### Search over biaxial strain in the (001) plane for a chosen volume per atom of Si3Ge5Sn2 (Imm2)

I want to know at which biaxial strain in the (001) plane the volume per atom of Si3Ge5Sn2 (Imm2) reaches 24.5 Å³, within 0.1 Å³. I answer this with PBE calculations in VASP. The available runs cover -2, -1, 0, +1 and +2 % and nothing in between.

I start at 0 % and get 24.8 Å³. At this point the value was too high, and it is known that stretching a crystal usually gives it more volume. Following that, I tried -2 %, which gave 24.2 Å³. From a straight line through the last two runs I expect the target near -1.0 %, so I go to -1 %, the closest available. The result is 24.5 Å³. So the answer is -1 %, where the value is 24.5 Å³, close enough to 24.5 Å³. I needed three runs.